Which of 12 crystals of space group P3m1 has an elastic constant C11 of 447 GPa, within 10 GPa? Candidates are calculated one at a time with PET-OMat-S in UPET. The table lists the volume per atom for each candidate, taken from earlier calculations.

\begin{tabular}{lr}
\hline
candidate & volume per atom (Å³) \\
\hline
Ge7C & 20.881 \\
Ga3BiSbP & 28.051 \\
TiAlInP3 & 22.959 \\
Si3GeC4 & 10.898 \\
ScAlP2 & 23.508 \\
InAuSb2 & 33.071 \\
CuAg2Sn & 18.587 \\
Al3NiCuRu & 12.955 \\
CoNiCu & 11.133 \\
In3NiCu & 18.936 \\
Si5Ge2SnC4 & 14.560 \\
Cd2PbTe3 & 40.133 \\
\hline
\end{tabular}

Earlier results for crystals of space group P3m1 indicate that those with a larger volume per atom mostly have a lower elastic constant C11, and the search uses this.

First, CuAg2Sn is calculated. Its elastic constant C11 is 84 GPa. Next, with a smaller volume per atom: Si3GeC4 (10.898 Å³), giving 449 GPa. This crystal is the one sought, and the search ends.